Which of 11 crystals that contain oxygen has a mean nearest-neighbour distance of 2.4228 Å, within 0.0200 Å? The candidates are calculated one by one with PBE in VASP 6.6.1. For all candidates, the mean atomic mass is available beforehand. The values are as follows.

```
candidate           mean atomic mass (u)
CrWO2 (P-6)                           67
YBi2BrO4 (P4/mmm)                     81
LuAlO3 (P-3m1)                        50
Li3AuO2 (R-3c)                        42
Sr2NbPO6 (P4/mmm)                     40
ZnGa2Cd2GeO8 (Cm)                     45
Li2NbVO6 (R3)                         25
RbPH2O4 (P2_1/m)                      23
LuScTi2O6 (P-3m1)                     41
NaLaSO (P4/nmm)                       52
Si3GeSn4O16 (Pmm2)                    37
```

Within crystals that contain oxygen, earlier results show a larger mean nearest-neighbour distance mostly accompanying a higher mean atomic mass, which guides the selection. The search begins with ZnGa2Cd2GeO8, which gives 1.9816 Å. This is too low, so a crystal with a higher mean atomic mass is taken next: CrWO2, whose mean atomic mass is 67 u. It gives 2.0409 Å. The result lies below the target. Moving to a higher mean atomic mass, the next candidate is YBi2BrO4, at 81 u, and it gives 2.4308 Å. The search is complete, since this crystal meets the target, 2.4228 Å.